My aim was to find a crystal among 10 crystals that contain yttrium with a minimum direct gap of 3.8 eV, allowing a deviation of 0.1 eV. Each candidate was calculated separately with PBE in Quantum ESPRESSO.

From earlier calculations, I already knew the formation energy of each candidate. These values are listed here:

| candidate | formation energy (eV/atom) |
|---|---|
| YInN2 (C2/m) | -0.688 |
| Y3GaN4 (P-43m) | -1.089 |
| Y2Sc3AlN6 (Cm) | -1.604 |
| CsYSO (Pmm2) | -2.048 |
| YScAl2O6 (R3) | -3.180 |
| Y2NbBiO7 (Imma) | -2.754 |
| YGa2B3N6 (P3m1) | -0.331 |
| LaLuY2O6 (Cm) | -3.478 |
| YFeO3 (R-3c) | -2.375 |
| Y2Al3GaN6 (Cm) | -1.154 |

My choice was guided by a trend in earlier results for crystals that contain yttrium: those with a higher formation energy mostly have a smaller minimum direct gap. I started with YFeO3, which gave 0.7 eV. To bring the result up, I went to LaLuY2O6, which has a lower formation energy (-3.478 eV/atom). Its result was 3.8 eV. This crystal matches the target of 3.8 eV within the tolerance, which ended my search.